This report covers a search among 15 crystals of two elements for a density of 8.20 g/cm³ within 0.30 g/cm³. Each candidate is calculated separately with revTPSS in VASP 6.6.1.

The mean atomic mass is already known for all candidates and is listed as follows.

| candidate | structure | mean atomic mass (u) |
|---|---|---|
| InSn | R-3m | 117 |
| SiO2 | rutile | 20 |
| MgIn | P4/mmm | 70 |
| Mn2Sn | P6_3/mmc | 76 |
| AuSn | NiAs type | 158 |
| SiGe5 | I-4m2 | 65 |
| CoPt | R-3m | 127 |
| Li3Au | Fm-3m | 54 |
| SiGe7 | P3m1 | 67 |
| BeTe | zinc blende | 68 |
| SnC | wurtzite | 65 |
| CaSn3 | Cu3Au type | 99 |
| InN | rock salt | 64 |
| TaGe | zinc blende | 127 |
| NiCu3 | I4/mmm | 62 |

The choice of candidates follows a trend seen earlier for crystals of two elements. Where the mean atomic mass is higher, the density is mostly higher as well.

1. SnC is calculated first and gives 6.71 g/cm³.
2. Too low. Moving to a higher mean atomic mass, Mn2Sn (76 u) is calculated and yields 8.23 g/cm³.

This is the crystal that was looked for, and the search ends.